We search 12 crystals that contain lanthanum for a longitudinal speed of sound of 5.861 km/s, within 0.050 km/s. Each candidate needs its own calculation. These use PET-OMat-S in UPET.

The table below lists the mean nearest-neighbour distance of each candidate from earlier calculations.

```
candidate           structure  mean nearest-neighbour distance (Å)
LiLaVAs2                 Pmmm                               2.7053
LiLaNi                  P-62m                               2.7913
LaGa5Ir                P4/mmm                               2.7475
La2Al3Ru                 R-3m                               2.9575
LaTlO3       cubic perovskite                               2.3296
LaNi3Sn2               P6/mmm                               2.7052
ThLa2Cd3Ir3              Amm2                               2.9205
KLaHf2O6                 Pmm2                               2.1931
LaS                 rock salt                               2.9393
SrLaBi                 I4/mmm                               3.4830
LaAlGaAu3                P2/m                               2.7892
La3InB                  Pm-3m                               2.8864
```

Earlier data on crystals that contain lanthanum help here. In these, the longitudinal speed of sound is mostly lower where the mean nearest-neighbour distance is larger. This tells us which candidate to try. We start with LaAlGaAu3. The result is 3.575 km/s. The last result is too low. We therefore try KLaHf2O6, whose mean nearest-neighbour distance of 2.1931 Å is smaller. This gives 5.844 km/s. The value agrees with 5.861 km/s within the tolerance. So this crystal is the one we wanted.